Here's the question. At what pressure does the width of the top valence band of BAs (P4_2/mnm) reach 3.67 eV, within 0.02 eV? We answer it with PBE calculations in the unnamed plane-wave code. Runs are possible at -2, -1, 0, 0.3, 0.7, 1.5, 3, 5, 7.5 and 10 GPa. That's the full list.

Let's begin at 0 GPa. We get 3.42 eV. The value is too low. To see which way it moves, we need a second run. At −2 GPa it's 3.34 eV. That moved us away from the target. So next is 0.7 GPa, on the other side. We get 3.44 eV. A linear estimate from the last two runs says about 6.91 GPa. Closest available is 7.5 GPa. It gives 3.66 eV. That is close enough to 3.67 eV. The search is done after four runs.